**Selection from films with (0001) faces that contain nickel by work function**

Which of 14 films with (0001) faces that contain nickel has a work function of 3.722 eV, within 0.060 eV? The work function is calculated with PBE in VASP, one candidate at a time. For each candidate, the mean nearest-neighbour distance from previous calculations is given in the table below.

\begin{tabular}{lrrr}
\hline
candidate & crystal structure & film & mean nearest-neighbour distance (Å) \\
\hline
NiIr2(0001) & – & 13 Å, Ir at the surface & 2.577 \\
Ni(0001) & hcp & 10.2 Å & 2.471 \\
NiRe3(0001) & P6\_3/mmc & 8.7 Å & 2.590 \\
NiRu(0001) & – & 9 Å, Ni at the surface & 2.534 \\
In3Ni2(0001) & P-3m1 & 10.7 Å & 2.664 \\
Fe4CoNi2(0001) & R-3m & 5.7 Å & 2.336 \\
NiPdRe6(0001) & – & 9 Å, Pd at the surface & 2.603 \\
HfNi3(0001) & P6\_3/mmc & 12.9 Å & 2.542 \\
Co5Ni2(0001) & – & 14 Å, Ni at the surface & 2.462 \\
Mg3Ni2O5(0001) & – & 11 Å, Ni at the surface & 2.034 \\
Fe3Ni2(0001) & R-3m & 8.2 Å & 2.348 \\
CoNiRe6(0001) & – & 9 Å, Co at the surface & 2.589 \\
Fe2Ni(0001) & P-3m1 & 12.3 Å & 2.407 \\
NiPdIr(0001) & – & 13 Å, Pd at the surface & 2.591 \\
\hline
\end{tabular}

In earlier results for films with (0001) faces that contain nickel, the work function is mostly larger when the mean nearest-neighbour distance is larger. This relation is used to select the next candidate. The search starts with NiPdIr(0001), which gives 5.109 eV. This is above the target, so the next candidate has a smaller mean nearest-neighbour distance: Fe4CoNi2(0001), with a mean nearest-neighbour distance of 2.336 Å. It gives 3.755 eV. This lies inside the tolerance, which identifies this crystal as the one sought.